This part of the work searches over strain along [001] under uniaxial stress for Cs2LaYZn2Te6 (C2/m) until its volume per atom matches 39.082 Å³ to within 0.050 Å³, using PET-OMat-S calculations in UPET. The available settings are -1, 0, +1 and +2 %, and nothing in between can be run.

The first run, at +1 %, gives 39.405 Å³. So far the result is too high. Since stretching a crystal usually gives it more volume, we moved to -1 % next, and that gave 38.938 Å³. A straight line through the last two runs reaches the target at about -0.4 %. The nearest setting we can use is 0 %, which gives 39.169 Å³. We have run out of settings to try. -1 % and 0 % sit next to each other and their results straddle 39.082 Å³, but neither is close enough. The better of the two is 0 %, giving 39.169 Å³. A linear estimate places the target near -0.4 %.